The question was which of these 9 crystals of space group R3m has a mean nearest-neighbour distance of 2.57 Å, give or take 0.03 Å. I ran the candidates one by one with rev-vdW-DF2 in VASP 6.6.1. For guidance I used the mean atomic mass, which is known for all of them:

```
candidate    mean atomic mass (u)
Si4SnPbC4                   48.63
Ga2Ge2Te5                  102.52
Ga2Ge3S6                    49.97
GaGe3BiTe6                 114.74
ZnSnS2                      62.05
Si3Ge2Sn2C3                 50.30
SiPbSb2                    119.70
ZnPbS2                      84.17
GePb4C3                    117.18
```

The choice follows a trend seen for crystals of space group R3m: where the mean atomic mass is higher, the mean nearest-neighbour distance is mostly larger too.

1. Si4SnPbC4 came first, with a result of 2.03 Å.
2. The value was too low, so the next candidate needed a higher mean atomic mass. GaGe3BiTe6 has 114.74 u. Its result was 2.90 Å.
3. A straight line through the last two results puts the target at a mean atomic mass of about 89.66 u. Of those left, ZnPbS2 comes nearest, at 84.17 u. It gave 2.47 Å.
4. That falls short. A crystal with a higher mean atomic mass should help, so I ran Ga2Ge2Te5, whose mean atomic mass is 102.52 u. It gave 2.81 Å.

The search came up empty after four runs. For a target of 2.57 Å, the results and the search rule say the mean atomic mass should lie between 84.17 u and 102.52 u. No untried candidate does. ZnPbS2 was the closest, at 2.47 Å.